At which share of Ga replaced by Al does the longitudinal speed of sound of GaSb (zinc blende) come to 3.858 km/s, within 0.030 km/s? Runs with PET-OMAD-S in UPET were made to find out. Only the settings 0, 25, 50, 75 and 100 % were available for the runs.

A first run at 50 % gave 4.164 km/s. The result exceeded the target, but a single run gave no direction. A second run at 100 % gave 4.521 km/s. A straight line through the last two runs reached the target at about 7 %. The nearest setting available, 0 %, gave 3.851 km/s. This was within the tolerance, and the search ended after three runs.